Problem: which of 9 crystals that contain antimony has a bulk modulus of 116.5 GPa, within 3.0 GPa? The bulk modulus is calculated with MACE-MPA-0 in MACE, one candidate at a time.

The following table lists the mean nearest-neighbour distance of each candidate, known from earlier calculations.

```
candidate       structure  mean nearest-neighbour distance (Å)
MgSb2O6           P-42_1m                                 1.96
InAlSb2               R3m                                 2.72
Sc2Nb2AlGa3Sb4         Cm                                 2.80
Y3SbP2               Immm                                 2.84
LiZn3SbO6            R-3c                                 2.01
AlGaIn2Sb4           Amm2                                 2.74
AlGa2InSb4             Pm                                 2.70
Al2In2Sb3N           Cmm2                                 2.31
Ga6Sb5As               Cm                                 2.62
```

Within crystals that contain antimony, earlier results show that candidates with a larger mean nearest-neighbour distance mostly have a lower bulk modulus. The next candidate is chosen accordingly. The first candidate is AlGaIn2Sb4. Its bulk modulus comes out at 45.7 GPa. Since the value is below the target, we move to a smaller mean nearest-neighbour distance and take LiZn3SbO6, whose mean nearest-neighbour distance is 2.01 Å. The result is 129.7 GPa. To lower the result, Al2In2Sb3N is taken next, with a larger mean nearest-neighbour distance of 2.31 Å. It gives 53.7 GPa. The search ends without a match. From the results so far and the rule that guided the search, the wanted crystal should have a mean nearest-neighbour distance between 2.01 Å and 2.31 Å, but none of the untried candidates falls in that interval. The closest result was that of LiZn3SbO6, at 129.7 GPa.